The target is a volume per atom of 11.42 Å³ for Si3N4 (P31c), with a tolerance of 0.02 Å³. Runs with GFN1-xTB in tblite 0.8.0 are made at different values of the pressure until it is met. The accessible settings are limited to 0, 1.5, 3 and 6 GPa.

The search begins at 3 GPa, which yields 11.26 Å³.

So far the value is too low. The relevant fact is that pressure lowers the volume per atom. Accordingly, 1.5 GPa is tried next. Its result is 11.34 Å³.

The last two runs define a straight line that meets the target at roughly 0.0 GPa. The setting 0 GPa lies closest to this. It gives 11.43 Å³.

The target of 11.42 Å³ is thus met within the tolerance. The search ends after three runs.